The search covers 15 crystals that contain indium, and ends when a candidate with an elastic constant C11 of 106.64 GPa, within 10.00 GPa, is found. Each r2SCAN+rVV10 calculation is done in the unnamed code.

Previously calculated values of the formation energy are as follows for each candidate.

```
candidate	structure	formation energy (eV/atom)
InGe2BiS5	P3m1	-0.445
YIn2N3	P-3m1	-0.695
In4Se3S	P3m1	-0.674
YScInN3	P3m1	-1.408
YGaInN3	P3m1	-0.684
Ga3InSe3S	P3m1	-0.675
GaInP2	P3m1	-0.386
GaInSe2	P6_3mc	-0.637
AlInCu2O4	P-3m1	-1.735
YAlInN3	P3m1	-0.997
ScAlIn2O6	P-6m2	-2.698
In3As2P	P3m1	-0.349
Ga3InTeSe3	P3m1	-0.575
AlGa2In2P5	I-4m2	-0.467
InGe2SbS5	P3m1	-0.410
```

Earlier results for crystals that contain indium show that those with a higher formation energy mostly have a lower elastic constant C11, which guides the choice of candidate.

The search starts with YAlInN3, which gives 343.03 GPa.

As the result is too high, the search moves to a higher formation energy, choosing In3As2P (-0.349 eV/atom). This gives 110.98 GPa.

This crystal is therefore the one that was looked for, and no further candidates need checking.